Which thickness of a film with (110) faces yields a minimum direct gap of 1.7 eV (within 0.1 eV) for GaAs (zinc blende)? We answer with optB88-vdW calculations in CP2K 2026.2. All structures were relaxed with PBE before these calculations. The set of possible settings consists of 4.1, 10.2, 16.3 and 22.4 Å and nothing in between.

A first run at 22.4 Å returns 0.4 eV. Since the first run sits at the end of the range and falls short, the next step goes the only way left. We try 16.3 Å and obtain 0.6 eV. We continue in the same direction to 4.1 Å and get 1.7 eV. The run at 4.1 Å gives 1.7 eV and meets the target.